The aim is to find the biaxial strain in the (10-10) plane at which the electronic permittivity of AlN (P6_3/mmc) reaches 4.700, within 0.006, using PBE calculations in VASP. We can run the calculations at -1.5, -0.75, 0, +0.75 and +1.5 %, and at no other settings.

Starting at 0 %, the calculation gives 4.664.
The result lies below the target. To find out which way to move, a second run is made at −1.5 %, giving 4.627.
Following a linear estimate from the last two results, the target lies near +1.46 %, so the next run is at +1.5 %. It gives 4.717.
The linear estimate through the last two points is about +0.93 %. At +0.75 %, the nearest setting available, the result is 4.689.
No available setting gives a result within the tolerance. The target 4.700 falls between the results for +0.75 % and +1.5 %, two neighbours, and +0.75 % comes closest at 4.689. Interpolating in a straight line gives about +1.04 %.